I search 14 crystals that contain tantalum for a volume per atom of 17.0 Å³, within 0.2 Å³, calculating each candidate in turn with PBE in ABINIT. Below, each candidate is listed with its mean atomic mass, which I already have.

| candidate | structure | mean atomic mass (u) |
|---|---|---|
| TaInS2 | P6_3/mmc | 89.97 |
| TaCu | WC type | 122.25 |
| TaRu2 | cubic Laves | 127.70 |
| YTaO4 | C2/c | 55.64 |
| TaNbN2 | P4/mmm | 75.47 |
| Li2TaSbO6 | R-3 | 41.26 |
| TaAgRu2 | Heusler | 122.74 |
| TaMo | CsCl type | 138.45 |
| TaRh2Ir | P4/mmm | 144.75 |
| Ta2N | P-31m | 125.30 |
| YTaO4 | Cmmm | 55.64 |
| Sr2TaAlO6 | Fm-3m | 47.92 |
| Ta2RuN3 | P-62m | 84.17 |
| TaW3 | Ama2 | 183.12 |

Among crystals that contain tantalum, a higher mean atomic mass has mostly gone with a larger volume per atom in earlier results, and this guides my choice.

First I calculate Ta2N and get 13.5 Å³.

The result is below the target. Next is TaW3, with a higher mean atomic mass of 183.12 u, which gives 16.9 Å³.

That matches the target of 17.0 Å³ within the tolerance, and I stop after two runs.